This search looks for the pressure that brings the lattice parameter a of Al2O3 (R-3c) to 4.8331 Å within 0.0020 Å, using Quantum ESPRESSO 7.5 with BLYP. Calculations are possible at 0, 2, 4 and 6 GPa, and at no other settings.

Running at 4 GPa first, we obtain 4.8194 Å.

The current result is too low. It is known that pressure usually shortens the lattice parameters, so the search continues with 0 GPa. This gives 4.8463 Å.

Going by a straight line through the two latest results, the target should be at roughly 2.0 GPa. So we take 2 GPa, the nearest available, and obtain 4.8326 Å.

This is within the tolerance of the target, so the search stops here.